NiCu (R-3m): finding the pressure that gives the wanted mean nearest-neighbour distance

I wanted the pressure at which NiCu (R-3m) has a mean nearest-neighbour distance of 2.4994 Å, to within 0.0010 Å. To find it, I ran MACE-MPA-0 in MACE. Runs are possible at 0, 1.5, 3 and 4.5 GPa and at no other settings.

I started at 0 GPa, which gives 2.5131 Å. The result so far is too high. Since pressure usually brings the atoms closer together, I moved to 3 GPa, which gives 2.4988 Å. That is within the tolerance, so the search ends here. If I interpolate between runs, the setting for exactly 2.4994 Å is about 2.87 GPa.